The strain along [11-20] under uniaxial stress is adjusted until the transverse strain of Ti (hcp) lies within 0.03 % of 0.29 %. Each run uses TM as implemented in VASP 6.6.1. Runs could be carried out at -1, -0.5, +0.5 and +1 % and at no other setting.

The initial setting is +0.5 %. It gives -0.12 %. The value obtained so far was too low. It is known that a crystal that is stretched in one direction usually shrinks across it. The next run therefore used -0.5 %, on the side this points to. It gave 0.11 %. Drawing a straight line through the last two points places the target near -1.28 %. At -1 %, the nearest setting, the result is 0.31 %. The target of 0.29 % is met at -1 %, where the result is 0.31 %.